Among 9 crystals that contain tellurium, I searched for the one whose formation energy is -0.4793 eV/atom, with a tolerance of 0.0500 eV/atom. I calculated the formation energy for each candidate in turn using SevenNet-l3i5+D3(BJ) in SevenNet 0.13.0.

Earlier calculations give the mean nearest-neighbour distance for every candidate. I list them below.

| candidate | mean nearest-neighbour distance (Å) |
|---|---|
| Sb4Te4SeS (Pm) | 2.8319 |
| Al6TeSe2S3 (Cm) | 2.4111 |
| In6TeSe2S3 (Cm) | 2.6138 |
| Mg8TeSeS6 (Cm) | 2.4624 |
| Ga6TeSe2S3 (Cm) | 2.4359 |
| AlInCu2Te4 (I-4) | 2.5994 |
| GaCuTeSe (I2_12_12_1) | 2.4621 |
| KPTeH2O3 (Cm) | 1.5634 |
| MgZn3Te4 (Cm) | 2.6610 |

Among crystals that contain tellurium, a larger mean nearest-neighbour distance mostly goes with a higher formation energy, according to earlier results. This helped me decide which candidate to try.

The search started with Mg8TeSeS6, whose formation energy turned out to be -1.3635 eV/atom.

Since the result was below the target, I moved to a larger mean nearest-neighbour distance and tried Sb4Te4SeS (2.8319 Å), which gave -0.1774 eV/atom.

The straight line through the two most recent results meets the target at a mean nearest-neighbour distance of about 2.7379 Å. The nearest candidate still left was MgZn3Te4 (2.6610 Å), which gave -0.4858 eV/atom.

That meets the target of -0.4793 eV/atom within the tolerance, so this is the crystal I wanted, found after three runs.